Searching crystals of space group I4/m for a given effective electron mass

Exercise: which of 12 crystals of space group I4/m has an effective electron mass of 0.673 mₑ, within 0.020 mₑ? The effective electron mass is calculated with LDA in the unnamed code, one candidate at a time.

Start from band gap, known for each candidate from earlier calculations.

```
candidate  band gap (eV)
ZnAl2SiO6           1.85
ZnIn2SiO6           0.85
Sr2ZrHfO6           3.88
TaPb2BiO6           1.18
ZnGa2SiO6           1.04
MgIn2SiO6           0.92
Sc2ZnSiO6           2.00
Sr2TaBiO6           2.52
TaSn2BiO6           1.04
Sr2HfSnO6           4.43
Sr2HfPbO6           2.55
Ca2TaBiO6           2.34
```

Earlier results for crystals of space group I4/m show that a larger band gap mostly goes with a larger effective electron mass. This guides the choice.

Calculating ZnAl2SiO6 first yields an effective electron mass of 0.345 mₑ.

The result is below the target, so we move to a larger band gap and take Sr2HfPbO6, at 2.55 eV. Result: 0.403 mₑ.

To bring the value up, we choose a larger band gap. Sr2ZrHfO6 has 3.88 eV and gives 0.674 mₑ.

The search ends here: this crystal is the one sought, after three runs.